Finding the biaxial strain in its plane that gives NiCuO4 (single layer) a target mean nearest-neighbour distance

The target here is a mean nearest-neighbour distance of 1.8570 Å for NiCuO4 (single layer), accepted within 0.0008 Å. Runs at different values of the biaxial strain in its plane are calculated with r2SCAN in the unnamed code until one meets it. Calculations are possible at 0, +1, +2 and +3 %. Settings in between these values are not covered.

The starting point is +3 %, and the result there is 1.8677 Å. Because stretching a crystal usually moves its atoms apart, and the value so far is too high, the workflow moves to +1 %. This run gives 1.8568 Å. This value matches 1.8570 Å within the tolerance, which ends the search.